### Finding the pressure that gives Mg3Ag2P2S (P4/mmm) a chosen density

This record follows a search for the pressure that brings the density of Mg3Ag2P2S (P4/mmm) to 4.719 g/cm³, within 0.030 g/cm³. All runs used PBEsol in VASP. Results can be looked up for the settings 0, 4, 8, 12 and 16 GPa, but not for any intermediate setting.

The search begins with a run at 0 GPa. The result is 4.510 g/cm³. At this point the result is too low. It is known that pressure raises the density. The search therefore continues with 8 GPa, and the value becomes 4.893 g/cm³. A linear estimate from the last two runs puts the target near 4.4 GPa. We use the closest available setting, 4 GPa, and get 4.715 g/cm³. This meets the target within the tolerance. In total the search took three runs.